## The mean nearest-neighbour distance of CdS (rock salt) as a function of biaxial strain in the (001) plane

Calculations with PBEsol, run in VASP 6.6.1, were set up to find the biaxial strain in the (001) plane at which the mean nearest-neighbour distance of CdS (rock salt) reached 2.648 Å, give or take 0.004 Å. Only a fixed set of settings was available for the simulations: 0, +1.5, +3 and +4.5 %.

Starting at 0 %, the calculation returned 2.703 Å.

The first run had used the setting at one end of the range, and its value came out too high. That left only settings on one side, so the next run used +3 %, which gave 2.647 Å.

That settled it. The result lay within the tolerance, and two runs had been enough.

Between the runs, the precise target of 2.648 Å corresponded to roughly +2.95 %.